Finding the biaxial strain in the (001) plane that gives Sr2ZrO4 (I4/mmm) a chosen mean nearest-neighbour distance

For Sr2ZrO4 (I4/mmm), the biaxial strain in the (001) plane is to be found at which the mean nearest-neighbour distance comes to 2.1994 Å ± 0.0006 Å. Each setting is calculated with BLYP in SIESTA. Within this protocol, a run can be made at each of -4.5, -3, -1.5 and 0 %, and at no setting outside this list.

The first run, at 0 %, gives 2.2085 Å.

So far the result is too high. It is known that stretching a crystal usually moves its atoms apart. The search therefore continues with −1.5 %, and the calculation returns 2.2038 Å.

From the last two results a linear estimate of −2.9 % follows. The nearest available setting to this is −3 %, which gives 2.1994 Å.

The deviation from the target is now within the tolerance. The search therefore ends after three runs.